Question: at which biaxial strain in the (001) plane does TiMoTe4 (P2_1/m) reach a volume per atom of 25.334 Å³, to within 0.080 Å³? The answer comes from LDA calculations run in SIESTA 5.4.2. We only have calculations at -3, -1.5, 0, +1.5 and +3 %, so those are the settings to choose from.

The search begins at −1.5 %, with a result of 24.591 Å³. So far the result is too low. We know that stretching a crystal usually gives it more volume, so the search moves to +1.5 %. That run gives 25.386 Å³. That counts as a match for the target, and the search ends here after two runs. Between the runs, an interpolated estimate for exactly 25.334 Å³ is about +1.30 %.